### Lattice parameter c of LiCuAgS2 (I-4m2) as a function of pressure

For LiCuAgS2 (I-4m2), the pressure is varied until the calculated lattice parameter c equals 11.7779 Å within 0.0100 Å. All runs use PBEsol in GPAW 26.7.0. Only the following settings can be evaluated: 0, 2, 4 and 8 GPa.

The search begins at 2 GPa, which gives 11.6939 Å.

With the result too low, the next setting is chosen on the side indicated by physics: pressure usually shortens the lattice parameters. The run at 0 GPa returns 11.7841 Å.

This meets the tolerance, and the search is complete after two runs.

An interpolation between the runs places the exact value of 11.7779 Å at approximately 0.14 GPa.